### On locating a prescribed formation energy among crystals that contain titanium

Among 11 crystals that contain titanium, a crystal is sought whose formation energy is −0.8210 eV/atom, to within 0.0700 eV/atom. For this purpose the formation energy is calculated candidate by candidate with r2SCAN using VASP 6.6.1.

The table below lists the volume per atom of the candidates, as obtained in earlier calculations.

\begin{tabular}{lrr}
\hline
candidate & structure & volume per atom (Å³) \\
\hline
TiW & R3 & 16.31 \\
TiNb2Mo5 & Cm & 16.19 \\
TiRe2 & P6\_3/mmc & 16.10 \\
Ti4NbN5 & R-3m & 9.77 \\
TiNi2O4 & spinel & 10.30 \\
ZrHfTi2N4 & P2/m & 10.77 \\
Ti3Ga & P6\_3/mmc & 16.18 \\
TiAlPt4 & F-43m & 16.50 \\
ZrTi2TaSi8 & Amm2 & 14.95 \\
TiSi & Pnma & 14.76 \\
TiCu2HgTe4 & I-42m & 28.96 \\
\hline
\end{tabular}

Among crystals that contain titanium, earlier results indicate that the formation energy is mostly higher where the volume per atom is larger. The candidates are selected with this in mind.

As the first candidate, TiNb2Mo5 is taken. Its formation energy comes out as −0.0999 eV/atom. A crystal with a smaller volume per atom is needed because the last value is too high. The choice falls on ZrHfTi2N4 (volume per atom 10.77 Å³), which gives −1.9519 eV/atom. A straight line through the last two results places the target at a volume per atom of about 14.08 Å³. Of the candidates left, TiSi comes nearest, with 14.76 Å³, and it gives −0.7993 eV/atom. With this, the crystal that was sought has been found.